### Search among crystals that contain molybdenum for a crystal with a given formation energy

Among 11 crystals that contain molybdenum, a crystal with a formation energy of -0.5407 eV/atom, within 0.0300 eV/atom, was sought. Candidates were calculated one after another using r2SCAN in VASP 6.6.1.

For each candidate, the mean atomic mass was known beforehand:

\begin{tabular}{lrr}
\hline
candidate & structure & mean atomic mass (u) \\
\hline
Li2MoGeS6 & R-3 & 37.5 \\
TiMo & C2/m & 71.9 \\
W3Mo & Cmmm & 161.9 \\
TiNb3Mo2C3 & P3m1 & 61.6 \\
Ti2VMoSi4 & Pmmm & 44.4 \\
Mo3AsP2 & R32 & 70.8 \\
TaNb4Mo5 & P4/mmm & 103.2 \\
VNi4Mo & Pmmm & 63.6 \\
NbMo & Cmmm & 94.4 \\
NiMo & CsCl type & 77.3 \\
WMoSb2P2 & Cm & 97.5 \\
\hline
\end{tabular}

In earlier results for crystals that contain molybdenum, a higher formation energy was mostly found where the mean atomic mass was higher. This trend guided the search.

1. The search began with VNi4Mo, whose formation energy came out as -0.1322 eV/atom.
2. The value was too high. The search moved to a lower mean atomic mass with Li2MoGeS6 (37.5 u), which gave -0.5537 eV/atom.

Its result lay close enough to the target of -0.5407 eV/atom, so this was the crystal that was looked for.